Among 14 crystals that contain strontium, we look for one with a Debye temperature of 291.5 K ± 10.0 K. Candidates are calculated one by one with SevenNet-0 in SevenNet.

From earlier calculations, the candidates have the following volumes per atom:

| candidate | structure | volume per atom (Å³) |
|---|---|---|
| SrZrC4 | C2/m | 14.265 |
| SrCa4O5 | C2/m | 14.845 |
| SrEuNF | R3m | 18.467 |
| SrMnTeO6 | P312 | 14.034 |
| SrCaRu2O6 | Imm2 | 12.218 |
| SrZnSi2O6 | C2/c | 12.127 |
| Sr2TaFeO6 | P4/mmm | 13.081 |
| BaSrHfSnO6 | P2/m | 14.383 |
| SrLaBi | Imm2 | 37.116 |
| BaSrNb2O6 | Fm-3m | 14.014 |
| Sr4Hf3O10 | I4/mmm | 14.737 |
| SrCaNF | R3m | 17.701 |
| SrPbO3 | cubic perovskite | 15.787 |
| SrY2B2O7 | R32 | 18.738 |

Earlier results for crystals that contain strontium show that those with a larger volume per atom mostly have a lower Debye temperature. This guides the choice.

Starting with SrZnSi2O6, the calculation gives 503.3 K.

The result is above the target. A larger volume per atom is needed, so SrY2B2O7 (18.738 Å³) comes next and gives 263.6 K.

The last two results give a linear estimate of about 17.969 Å³ for the volume per atom. Among the rest, SrCaNF (17.701 Å³) is nearest. It gives 332.6 K.

The value exceeds the target, so the choice moves to a larger volume per atom. SrEuNF (18.467 Å³) gives 285.3 K.

This matches the target of 291.5 K, so this crystal is the one sought. The search ends after four runs.